We searched 15 crystals of three elements for a minimum direct gap of 1.7 eV (tolerance 0.2 eV), calculating one candidate after another with r2SCAN+rVV10 in the unnamed code.

The volume per atom of each candidate is already known from earlier calculations:

```
candidate   structure  volume per atom (Å³)
ZnH6C2         P2_1/c                   9.2
WMo3Se8         P-6m2                  20.7
HfCdO3            R-3                  13.0
HfSiO4       I4_1/amd                  10.7
MgZn4Te5        I-4m2                  29.1
YTaO4            P2/c                  12.1
NbVO5              Cm                  13.0
NbI2O              C2                  27.1
SrW2O6           C2/m                  13.8
HfPdS4           P2/m                  20.5
PdN2O6         P2_1/c                  11.7
AlB3N4           C2/m                   8.9
NbAlO4           C2/m                  11.7
Sc3InN4          Pmmm                  11.6
H8C16O3    P2_12_12_1                   9.7
```

For crystals of three elements, earlier results show that a larger volume per atom mostly goes with a smaller minimum direct gap. The choice of candidate follows this.

First up is ZnH6C2: its minimum direct gap comes out at 4.9 eV.

The value is too high, so the next candidate, WMo3Se8, has a larger volume per atom (20.7 Å³). It yields 1.4 eV.

A straight line through the last two results puts the target at a volume per atom of about 19.7 Å³. Of those left, HfPdS4 comes nearest (20.5 Å³), and it gives 0.7 eV.

With HfPdS4 the result drifted away from the target, against expectation from the volume per atom. So the volume per atom is not all that counts, and we went on. Since the value falls short, we chose SrW2O6, with a smaller volume per atom of 13.8 Å³, and obtained 1.7 eV.

This crystal matches the target of 1.7 eV, and the search stops.